## Search among crystals of two elements for a specified minimum direct gap

From a set of 10 crystals of two elements, a crystal with a minimum direct gap of 4.55 eV (tolerance 0.20 eV) is sought. The calculations are carried out with WC in ABINIT, for one candidate at a time. Relaxation of the crystal structures had been carried out beforehand with r2SCAN. For all candidates, the mean atomic mass is available in advance, as shown below.

\begin{tabular}{lrr}
\hline
candidate & structure & mean atomic mass (u) \\
\hline
Si7Ge & P-43m & 33.65 \\
NaN3 & C2/m & 16.25 \\
TiO2 & P6\_222 & 26.62 \\
KN3 & R-3m & 20.28 \\
NaBr & rock salt & 51.45 \\
GeO2 & P6\_222 & 34.88 \\
TiO2 & Pbca & 26.62 \\
SiC & R3m & 20.05 \\
NbN & I4\_1md & 53.46 \\
BeO & P4\_2/mnm & 12.51 \\
\hline
\end{tabular}

Earlier results for crystals of two elements show that those with a higher mean atomic mass mostly have a smaller minimum direct gap. This trend guides the choice of the next candidate.

For the first candidate, BeO, the calculation yields 7.15 eV. That is too high, so the next candidate has a higher mean atomic mass: Si7Ge, at 33.65 u. It gives 0.29 eV. A linear estimate from the two most recent results places the target near a mean atomic mass of 20.52 u. The closest remaining candidate is KN3 (20.28 u), which yields 4.59 eV. The result is within the tolerance, and the search ends with this crystal.